The question is which of 14 crystals of three elements reaches an effective electron mass of 0.256 mₑ, within 0.020 mₑ. I compute the candidates one by one with WC in GPAW. Before these calculations, the structures were relaxed with r2SCAN.

I list below the minimum direct gap of each candidate, as known from earlier calculations.

```
candidate  structure  minimum direct gap (eV)
Ga3InN4         P3m1                      0.7
Cd4Te3Se        Pmm2                      0.4
YGa5N6         P-3m1                      0.8
K2SnCl6        Fm-3m                      2.4
SiGe5N8          I-4                      2.4
B2PN          Pmn2_1                      0.7
TaSbO5        Pmc2_1                      0.9
Al4As3P         Pmm2                      1.3
RbLiH2        P4/mmm                      1.9
Cd4CCl4       I4/mmm                      0.9
ZnPbS2           R3m                      1.5
Ta3VO10         Amm2                      2.0
Ga3As2P         Imm2                      0.8
Ge3PbO8         C2/m                      0.4
```

In earlier results for crystals of three elements, the effective electron mass mostly rises with the minimum direct gap, so a larger minimum direct gap points to a larger effective electron mass. I picked candidates on that basis.

1. The first candidate is TaSbO5, with an effective electron mass of 0.514 mₑ.
2. The result is too high. I move to a smaller minimum direct gap and try Cd4Te3Se (0.4 eV), which gives 0.044 mₑ.
3. That is too low, so I take a crystal with a larger minimum direct gap next: YGa5N6, with 0.8 eV. It gives 0.244 mₑ.

With this result, the search is complete. This is the crystal I was after.